Sought: a crystal among 15 crystals of space group Cm with a minimum direct gap of 2.861 eV, to within 0.100 eV. Calculations use r2SCAN in VASP 6.6.1, one candidate after another. Earlier calculations supply the volume per atom for all candidates, which are listed here.

```
candidate       volume per atom (Å³)
HfSi2Ge4SnO16                    9.7
AlIn2BP4                        20.4
Ga2B3N5                          7.9
ScAl2B5As8                      17.2
SiGe2Sn                         24.8
MgZn4O5                         11.8
Sc2Al3InCd3O12                  12.0
Mg2ZnCdSeS3                     23.3
In2Cd3SnO8                      14.4
Mg2Zn3CdO6                      12.5
AlGa2In3N6                      13.1
AlGaIn4P6                       23.8
Al2GaBAs4                       20.5
Al4InSb5                        30.6
Ge3Sn2Te4Se                     29.2
```

The choice rests on earlier results for crystals of space group Cm, in which a larger volume per atom mostly comes with a smaller minimum direct gap. AlGa2In3N6 comes first. Its minimum direct gap is 1.075 eV. Since the value is too low, Ga2B3N5 follows, with its smaller volume per atom of 7.9 Å³. The result is 4.191 eV. By a straight line through the last two results, the target lies at a volume per atom of roughly 10.1 Å³. Next is HfSi2Ge4SnO16 (9.7 Å³), with a result of 2.897 eV. Its result matches the target of 2.861 eV within the tolerance, and the search stops after three runs.